# Finding the biaxial strain in the (001) plane that gives In4As2PN (Cm) its target density

The question for In4As2PN (Cm) is at which biaxial strain in the (001) plane its density reaches 5.407 g/cm³, within 0.008 g/cm³. We answer it with PBE calculations in the unnamed plane-wave code. The settings available for runs are -1, 0, +1 and +2 %, and only those.

At 0 %, the first result is 5.458 g/cm³. So far the result is too high. We know that stretching a crystal usually lowers its density, so that points to +2 % as the next setting. It gives 5.354 g/cm³. The straight line through the two most recent runs hits the target around +1.0 %. At +1 %, the nearest available setting, we get 5.404 g/cm³. Good enough: it is inside the tolerance band around 5.407 g/cm³, so no further runs are needed.